Using MACE 0.3.16 with MACE-MPA-0, we search for the biaxial strain in the (001) plane at which the volume per atom of Ta3CN2 (Imm2) equals 11.66 Å³ to within 0.02 Å³. Keep in mind that runs are possible at 0, +1, +2 and +3 % and at no other settings.

A first run at 0 % gives a value of 11.55 Å³. The result is too low. Physics helps with the next choice here: stretching a crystal usually gives it more volume. Following this, we move to +1 %, which gives 11.67 Å³. This is within the tolerance, so the search ends here.